Here we search for the share of Mg replaced by Li that brings the lattice parameter b of Mg4ZnO5 (C2/m) to 3.0118 Å, to within 0.0007 Å. Each trial is a calculation with CHGNet 0.3.0 in the chgnet package. Only 0, 8.33, 12.5 and 25 % are available as settings for the runs, and any answer must be chosen from among them.

At 0 %, the starting point of the search, the result is 3.0251 Å.

Since the first run sat at the edge of the available settings and its value was too high, all remaining candidates lie on one side. Of these, 8.33 % comes next, and it gives 3.0177 Å.

The last two runs define a straight line that crosses the target at around 15.0 %. At 12.5 %, the closest setting to that, the result is 3.0160 Å.

From a linear estimate based on the latest two runs, the target should be reached at about 22.8 %. We choose 25 % as the nearest setting and obtain 3.0114 Å.

This is close enough to 3.0118 Å to count as a match, so no further runs are needed. In total we made four runs.